**Finding the biaxial strain in its plane at which Bi3SbTe6 (single layer) reaches a target ionisation energy**

The aim is the biaxial strain in its plane at which Bi3SbTe6 (single layer) has an ionisation energy of 5.302 eV, to within 0.006 eV. Calculations use PBEsol in GPAW. The choice is limited to 0, +0.5, +1 and +2 %, since calculations are possible at these settings and at no others.

The first run, at 0 %, gives 5.243 eV.
The search began at the limit of the available settings, and the result there was too low. With only one direction left open, the next run took +0.5 % and returned 5.279 eV.
A linear estimate puts the target at roughly +0.82 %, so the next run is at +1 %, the closest setting. It gives 5.300 eV.
That result is within the tolerance, and the search stops after three runs.